For FeCo (CsCl type), the aim is a density of states near the Fermi level of 0.79 states/eV per atom within 0.01 states/eV per atom. The thickness of a film with (110) faces is varied, and each setting is calculated with PBEsol in GPAW. The calculations are restricted to the following settings: 6, 8, 9.9 and 11.9 Å.

We begin at 8 Å, which yields 0.68 states/eV per atom. The first value is too low. A run at 6 Å is needed to establish the direction, and it gives 0.79 states/eV per atom. The result is close enough to the target of 0.79 states/eV per atom, and the search stops after two runs.